The aim is a mean nearest-neighbour distance of 2.6824 Å for CuAu3Sn4 (C2/m), within 0.0020 Å, by changing the biaxial strain in the (001) plane. Each setting was calculated with PET-OMAD-S, using UPET. Keep in mind that we can only run the calculations at -3, -2, -1 and 0 %, so the answer has to be one of those settings.

I started at 0 %, which gives 2.7122 Å.
The current result is too high, and stretching a crystal usually moves its atoms apart. Putting those two together, the next setting to try was −2 %. It gave 2.6814 Å.
This result is within the tolerance, which ends the search.
To hit 2.6824 Å exactly, interpolation between the runs suggests a setting near −1.94 %.